Search among 13 films that contain magnesium for an electron affinity of 3.5 eV, within 0.1 eV. Method: HSE06 in VASP, one candidate per run. The calculations use structures relaxed earlier with PBE. The band gap of each candidate is known from earlier calculations:

```
candidate            crystal structure                    film  band gap (eV)
MgO(10-10)                    P6_3/mmc                   9.1 Å          4.453
MgCO3(110)                        Pnma                   9.4 Å          5.855
Mg2Sn2TeSeC2(11-20)                  –  8 Å, Se at the surface          0.293
MgZnF4(100)                    P-42_1m                   9.5 Å          6.835
Mg2TeS(010)                         Cm                  10.8 Å          3.117
Mg2Sn2BiAs3(11-20)                   –  9 Å, Bi at the surface          0.805
CaMgAl4Si4(11-20)                    –  8 Å, Mg at the surface          0.535
MgAl2N2(11-20)                    R-3m                   6.1 Å          1.535
MgZnSe2(10-10)                  P6_3mc                   3.6 Å          3.526
MgCdTe2(11-20)                     R3m                   9.3 Å          2.631
MgZn2CdO4(010)                    Amm2                   8.0 Å          0.616
MgZn2Te3(11-20)                   P3m1                   8.9 Å          2.763
Mg5Te2S3(100)                    I-4m2                   6.4 Å          2.746
```

Guide for the choice: in earlier results on films that contain magnesium, those with a larger band gap mostly had a smaller electron affinity.

First candidate: CaMgAl4Si4(11-20). Its electron affinity is 4.0 eV. Too high. Next is Mg2Sn2BiAs3(11-20), with the larger band gap of 0.805 eV, giving 4.3 eV. Mg2Sn2BiAs3(11-20) moves the value away from the target. The rule of thumb fails here, and band gap is not the only factor. The search continues. A candidate with a larger band gap should bring the value down. The next one is MgCdTe2(11-20), whose band gap is 2.631 eV, and it gives 3.5 eV. This meets the target. Result: MgCdTe2(11-20), 3.5 eV, after three runs.